Thickness of a film with (100) faces needed to reach a target density of states near the Fermi level in YVAl6 (I4mm)

At which thickness of a film with (100) faces does the density of states near the Fermi level of YVAl6 (I4mm) reach 0.58 states/eV per atom, within 0.02 states/eV per atom? This is answered here by calculations with LDA in CP2K 2026.2. Before these calculations, the structures had been relaxed with another method, PBEsol. For this question, results exist at 4, 6, 8 and 10 Å only.

The first run, at 4 Å, gives 0.90 states/eV per atom. The search began at one boundary of the settings, where the value proved too high. Moving to the only side left, it tries 8 Å and finds 0.59 states/eV per atom. Since this lies within the tolerance, the search is finished.